**Adjusting the share of Zr replaced by Hf to set the lattice parameter a of ZrN (rock salt)**

The question was at which share of Zr replaced by Hf the lattice parameter a of ZrN (rock salt) would reach 4.5530 Å, within 0.0030 Å. Calculations with PBEsol in Quantum ESPRESSO were used to answer it. Only the settings 0, 25, 50, 75 and 100 % were open to calculation.

A first run was made at 75 %. It gave 4.5108 Å.

As the result lay below the target and the direction was not yet known, a second run was made at 50 %. This gave 4.5245 Å.

The value had moved the right way but not far enough. The next run was made further along, at 25 %, and gave 4.5382 Å.

Since the last step had moved toward the target without reaching it, the search went on to 0 %. This gave 4.5519 Å.

The result was therefore close enough to the target of 4.5530 Å, and no further runs were made.